# CdSnO2 (P4mm): adjusting the pressure to reach a given band gap

We want to know the pressure for which the band gap of CdSnO2 (P4mm) comes to 0.960 eV within 0.020 eV. Calculations with HSE06@PBE, carried out in GPAW, will tell us. Before these calculations, all structures were relaxed with a different method, r2SCAN+D3(BJ). The calculations in this exercise can only be run at the following settings: 0, 1, 2 and 3 GPa.

The first calculation, at 0 GPa, yields 1.013 eV.

Since the first run already sat at an end of the range and came out too high, the search can only move the other way. 1 GPa gives 0.917 eV.

The search ends without a match. The neighbouring settings 0 GPa and 1 GPa give results on either side of the target of 0.960 eV, but neither falls within the tolerance. The closer of the two is 1 GPa, with 0.917 eV, and a straight line between the two results would reach the target at about 0.6 GPa.